# Selection of a crystal from crystals of three elements by its band gap

Which of 12 crystals of three elements reaches a band gap of 6.67 eV? A deviation of up to 0.20 eV is accepted. The candidates are calculated one after the other, using AK13 in VASP. The calculations used structures relaxed earlier with HSE06.

The table lists the known mean atomic mass of each candidate.

| candidate | structure | mean atomic mass (u) |
|---|---|---|
| AlInP2 | P3m1 | 51 |
| CaGe2O5 | C2/c | 33 |
| CaSi2O5 | C2/c | 22 |
| AlBiO3 | Cm | 57 |
| MgSiO3 | Cmcm | 20 |
| Cd2SnO4 | Pbam | 58 |
| Sr3SiO | Imma | 61 |
| HgPbTe2 | P-4m2 | 166 |
| InBiO3 | Cm | 74 |
| ScVO4 | I4_1/amd | 27 |
| MgSiO3 | R-3 | 20 |
| GaAlN2 | P3m1 | 31 |

Earlier results for crystals of three elements show a trend. Those with a higher mean atomic mass mostly have a smaller band gap. This guides the choice of candidates.

1. CaGe2O5 is calculated first. It gives 3.84 eV.
2. The result falls short. The search moves to a lower mean atomic mass. The candidate is MgSiO3 (Cmcm), at 20 u. The result is 6.58 eV.

The condition is fulfilled by this crystal. No further candidates are examined.